Finding the share of In replaced by Sc that gives GaInO3 (P6_3/mmc) a chosen lattice parameter a

Suppose we need the lattice parameter a of GaInO3 (P6_3/mmc) to be 3.3015 Å, to within 0.0020 Å. At which share of In replaced by Sc does that happen? Calculations with HSE06 in the unnamed plane-wave code can tell us. You cannot pick any value you like here. Runs are possible at 0, 25, 50, 75 and 100 %, and at no other settings.

To begin, a run at 25 % yields 3.3092 Å. This value is above the target, and one point alone does not show the direction to move. A second run at 50 % gives 3.3005 Å. Since this lies within the tolerance, no further runs are needed. By interpolating between the runs, we estimate that exactly 3.3015 Å is reached at about 47.1 %.